Which pressure brings Sb4Te5Se (Cm) to the wanted mean nearest-neighbour distance

The question was at which pressure the mean nearest-neighbour distance of Sb4Te5Se (Cm) reaches 2.833 Å, within 0.001 Å. I answered it with PBE+D3(BJ) calculations in Quantum ESPRESSO. Keep in mind that the calculations can only be done at 0, 2, 4 and 8 GPa.

The first run, at 0 GPa, gave 2.852 Å.

With the current value too high, and given that pressure usually brings the atoms closer together, the sensible next step was 2 GPa. It produced 2.851 Å.

Right direction, not far enough. Going on to 8 GPa gave 2.833 Å.

This lands close enough to the target of 2.833 Å, and the search ended after three runs.

I have put every run mentioned above into the table below, listed in the order they were carried out.

\begin{tabular}{lr}
\hline
pressure (GPa) & mean nearest-neighbour distance (Å) \\
\hline
0 & 2.852 \\
2 & 2.851 \\
8 & 2.833 \\
\hline
\end{tabular}